The goal was to identify which of 10 crystals that contain calcium has a density of 3.995 g/cm³ to within 0.200 g/cm³. For this purpose, the density was calculated with PBEsol in VASP, one candidate after another. As a guide to the search, the table below lists the mean atomic mass of each candidate, which is already known.

\begin{tabular}{lrr}
\hline
candidate & structure & mean atomic mass (u) \\
\hline
Ca2ScNbO6 & Pmm2 & 31 \\
CaCd & R-3m & 76 \\
CaSnO3 & R3m & 41 \\
Ca2PH3O6 & P-62m & 18 \\
Ba3CaS4 & Pm-3m & 73 \\
SrCaHf2O6 & I-42m & 58 \\
CaMg14Zr & P-6m2 & 29 \\
CaPb3Se4 & Pm-3m & 122 \\
CaMg9Fe2 & P6/mmm & 31 \\
CaZrNi2Sb2 & R3m & 82 \\
\hline
\end{tabular}

The choice of candidates was guided by earlier results for crystals that contain calcium, in which a higher mean atomic mass mostly goes together with a higher density.

1. We began with CaMg14Zr, for which the calculation yields 2.100 g/cm³.
2. The value falls short of the target, and we therefore selected SrCaHf2O6, whose mean atomic mass of 58 u is higher. Its calculation gives 7.386 g/cm³.
3. A straight line through the last two results puts the target at a mean atomic mass of about 39 u. Of those left, CaSnO3 comes nearest (41 u), and it gives 5.159 g/cm³.
4. This is above the target, so we turned to a crystal with a lower mean atomic mass, namely Ca2ScNbO6 (31 u), which gives 3.982 g/cm³.

This candidate is accordingly the crystal in question, which brought the search to an end.